At which thickness of a film with (001) faces does the band gap of ZrS2 (P2_1/c) come to 1.21 eV, within 0.02 eV? I tried to answer this with PBEsol calculations in VASP. I could only run the calculations at 6.2, 9.3, 12.4 and 15.6 Å, so the answer has to come from those settings.

The first calculation, at 15.6 Å, comes out at 0.88 eV.
Because I had started at an extreme setting and fallen short, there was only one direction left to go. I moved to 12.4 Å and obtained 0.98 eV.
I moved the right way but fell short, so next came 9.3 Å, which gives 1.03 eV.
That step went the right way but not far enough, so I went further, to 6.2 Å. It gives 1.21 eV.
This falls within the tolerance, and I stopped there.